Calculations with PET-OMat-S in UPET are used to find the share of As replaced by Bi that brings the transverse speed of sound of Cd2Ge2As3P (C2) to 2.347 km/s, within 0.050 km/s. Calculations can be done at 0, 33.3, 66.7 and 100 % and at no other setting.

The first value, obtained at 33.3 %, is 1.978 km/s. Too low as it stands, the result leaves the direction open, so a second run is made at 0 %, giving 2.336 km/s. This agrees with 2.347 km/s to within the tolerance, and the search is complete.